# A crystal with a given formation energy among crystals of three elements

Which of 10 crystals of three elements has a formation energy of -0.4643 eV/atom, within 0.0700 eV/atom? The formation energy is calculated with PBE in CP2K, one candidate at a time. From earlier calculations, the candidates have the following mean nearest-neighbour distances.

```
candidate	mean nearest-neighbour distance (Å)
Lu2C2O7 (C2/m)	1.5374
SiSnC (P3m1)	2.1280
Y3ScO6 (R3)	2.1775
Al3Sb2As (Imm2)	2.5626
AlB2N3 (Cm)	1.5438
CsKAu2 (P4/mmm)	3.4269
V2Se8I (I422)	2.4968
Zn5Ni4Pt (C2/m)	2.5201
TiC2O6 (C2)	1.4332
PdPtGe2 (Pmc2_1)	2.5219
```

In earlier results for crystals of three elements, mean nearest-neighbour distances and formation energies mostly rise together, a larger mean nearest-neighbour distance going with a higher formation energy. This guides the choice. The first candidate is Al3Sb2As, with a formation energy of -0.2605 eV/atom. The result is too high. V2Se8I, with the smaller mean nearest-neighbour distance of 2.4968 Å, follows and gives -0.4614 eV/atom. This is the crystal sought. The search took two runs.